Which share of Na replaced by Ag gives Na3CuI4 (P-43m) a mean nearest-neighbour distance of 2.791 Å, within 0.005 Å? Runs with PBE in the unnamed plane-wave code settle it. The available settings are 0, 33.3, 66.7 and 100 %, and no others.

We start at 0 % and obtain 2.826 Å. Since the first run, at an extreme setting, came out too high, the search can only move in one direction. 33.3 % is next and yields 2.792 Å. That meets the target 2.791 Å within the tolerance. Search complete after two runs.